### Screening of crystals that contain copper for a chosen value of the formation energy

Which of 8 crystals that contain copper reaches a formation energy of -0.83 eV/atom within 0.05 eV/atom? I address this with r2SCAN calculations in VASP, one candidate after another. The following table lists the mean atomic mass of all candidates, which is known beforehand.

```
candidate,structure,mean atomic mass (u)
Zn3CuO4,Cm,40.46
InCu2Au2Bi,I4mm,140.81
CoCu2S4,Imma,44.89
MgCuO2,P2_1/m,29.96
Ni2CuSn,Pmmm,74.91
CdCu2S2,I4/mmm,60.72
CaCuAs,P4/nmm,59.52
Y2Ga8Cu,P4/mmm,72.65
```

Since earlier results for crystals that contain copper mostly pair a higher mean atomic mass with a higher formation energy, I use the mean atomic mass to pick which candidate to try.

For the first candidate, Ni2CuSn, the calculation gives -0.06 eV/atom. With the result above the target, I move to MgCuO2, whose mean atomic mass of 29.96 u is lower. The calculation gives -1.80 eV/atom. A straight line through the last two results puts the target at a mean atomic mass of about 55.02 u. Of the remaining candidates, CaCuAs (59.52 u) comes closest and gives -0.86 eV/atom. I therefore take this crystal as the one I was looking for, since its result meets the target within the tolerance. In total I made three runs.